The density of Ga3InSbN3 (P3m1) should come to 6.441 g/cm³, within 0.008 g/cm³. Calculations in VASP with rev-vdW-DF2 show at which biaxial strain in the (0001) plane this happens. Runs are possible only at -1.5, -1, -0.5 and 0 %.

The first run, at 0 %, gives 6.337 g/cm³. With the value too low, the search turns to -1 %, because stretching a crystal usually lowers its density. The run gives 6.445 g/cm³. With this result inside the tolerance, the search ends. It takes two runs in all. Interpolation between the runs gives about -0.963 % for exactly 6.441 g/cm³.